**Isotopically pure lattice thermal conductivity at 300 K among crystals that contain beryllium**

Which of these 14 crystals that contain beryllium reaches an isotopically pure lattice thermal conductivity at 300 K of 9.8 W/(m K)? A miss of up to 2.0 W/(m K) is allowed. We compute the isotopically pure lattice thermal conductivity at 300 K of one candidate after another, using r2SCAN in VASP 6.6.1. The table below gives the known mean atomic mass of each candidate.

| candidate | structure | mean atomic mass (u) |
|---|---|---|
| ZnBeHgS3 | P3m1 | 61.86 |
| Be3CdSe4 | P-43m | 56.92 |
| MgBeSe2 | P-4m2 | 47.81 |
| Be2SeS | I-42d | 32.26 |
| MgBe3Se4 | P-43m | 45.90 |
| BeCdSe2 | P-4m2 | 69.84 |
| Mg3BeSe4 | P-43m | 49.73 |
| NaBeBi | P6_3/mmc | 80.33 |
| NaBeP | P6_3/mmc | 20.99 |
| Zn2BeS3 | R3m | 39.33 |
| BeCd3Se4 | P-43m | 82.77 |
| NaBeSb | P6_3/mmc | 51.25 |
| CsBe4P3 | P4/mmm | 32.74 |
| Be4Te3Se | P-4m2 | 62.23 |

For crystals that contain beryllium, earlier results link mean atomic mass and isotopically pure lattice thermal conductivity at 300 K. Where the mean atomic mass is higher, the isotopically pure lattice thermal conductivity at 300 K is mostly lower. That steers the search.

Start with MgBe3Se4. The calculated isotopically pure lattice thermal conductivity at 300 K is 34.3 W/(m K).

The result is above the target. We move to BeCdSe2, with a higher mean atomic mass of 69.84 u. Its result is 11.2 W/(m K).

That is the crystal we wanted. It took two runs.